### How to set the biaxial strain in the (100) plane so that SrTaNO2 (I4/mcm) reaches a chosen effective hole mass

We want the biaxial strain in the (100) plane at which SrTaNO2 (I4/mcm) has an effective hole mass of 0.383 mₑ, give or take 0.003 mₑ. The runs below use r2SCAN in the unnamed code. The settings available are 0, +1.5, +3 and +4.5 %. No other values can be run.

Starting at 0 %, the run gives 0.370 mₑ. Too low on the first try, and that try was already at one end of the range. So the remaining candidates all lie on one side, and the next run uses +1.5 %, giving 0.374 mₑ. The linear estimate through the last two runs is about +4.9 %. Running the nearest setting, +4.5 %, gives 0.538 mₑ.

Between +1.5 % and +4.5 % the value crosses the target, so +3 % is next. It comes out at 0.381 mₑ. That meets the target within the tolerance, and the search ends here. Between the runs, 0.383 mₑ itself would be hit at around +3.02 %.